**How the biaxial strain in the (0001) plane sets the band gap of ScAlN2 (P3m1)**

Our aim is a band gap of 4.3 eV for ScAlN2 (P3m1), within 0.1 eV, by choosing the biaxial strain in the (0001) plane. We find the right setting through HSE06 calculations done with VASP. The crystal structures were not relaxed with the same method. That step had already been done with PBEsol. Only the following settings can be computed: -4.5, -3, -1.5 and 0 %.

A first run at 0 % gives a value of 4.6 eV.

Too high at the first, end-of-range setting. That leaves settings on one side only. The next, −3 %, gives 4.3 eV. This is within the tolerance, so the search ends here.